The task was to find the pressure at which the maximum atomic spin moment of MnFeNiPt (Pmmm) reached 2.858 μB, within 0.004 μB. This was answered with calculations using LDA in FLEUR. The crystal structures had been relaxed beforehand with PBEsol. Calculations were possible only at 0, 1.5, 3 and 4.5 GPa, so the search was restricted to these settings.

The first run, at 4.5 GPa, gave 2.776 μB. The opening run sat at one end of the range of settings, and its result was too low. That left settings on one side only, and the run at 3 GPa that followed gave 2.803 μB. The last two runs, joined by a straight line, pointed to about -0.1 GPa. The next run was therefore made at 0 GPa, the nearest available setting, and gave 2.856 μB. That result was close enough to 2.858 μB, so the search stopped after three runs.